Finding the pressure that gives Ta2O5 (I4/mmm) a target lattice parameter c

The aim of this search is to find the pressure at which the lattice parameter c of Ta2O5 (I4/mmm) reaches 9.335 Å, within 0.030 Å. Each run is a PBE calculation in SIESTA. Calculations are possible at 0, 2.5, 5 and 10 GPa. Settings in between these values are not covered.

A first run is made at 2.5 GPa. It gives 9.450 Å. Because pressure usually shortens the lattice parameters, and the value so far is too high, the workflow moves to 10 GPa. This run gives 9.042 Å. The last two results define a straight line that reaches the target at about 4.6 GPa. Since the closest setting available is 5 GPa, the next run uses it and gives 9.326 Å. This value matches 9.335 Å within the tolerance, which ends the search.